Choice of biaxial strain in the (0001) plane for a set minimum direct gap of K2SnBiAsS6 (P3)

Which biaxial strain in the (0001) plane gives K2SnBiAsS6 (P3) a minimum direct gap of 1.746 eV? The tolerance is 0.010 eV. Runs with r2SCAN in VASP 6.6.1 settle this. Only the settings 0, +1, +2 and +3 % are available for runs.

Starting at 0 % gives a value of 1.818 eV. The opening run used the extreme setting at one end. Its value lay above the target. The remaining candidates all lie on one side of it. Of these, +1 % comes next. It yields 1.745 eV. The tolerance is met. The search is complete after two runs.